Adjustment of share of Si replaced by Ge to obtain a given lattice parameter c in SnSiO4 (P2)

This section determines the share of Si replaced by Ge at which the lattice parameter c of SnSiO4 (P2) reaches 9.372 Å, within 0.006 Å. The question is answered by calculations with PBE in CP2K. The set of permitted settings comprises 0, 33.3, 66.7 and 100 % and nothing beyond these.

The first run, at 100 %, gives 9.306 Å.

Because the initial run employed an extreme setting and its result fell short of the target, the search can continue in one direction only. The setting 66.7 % is taken next and yields 9.376 Å. The value falls within the accepted tolerance, which brings the search to an end after two runs.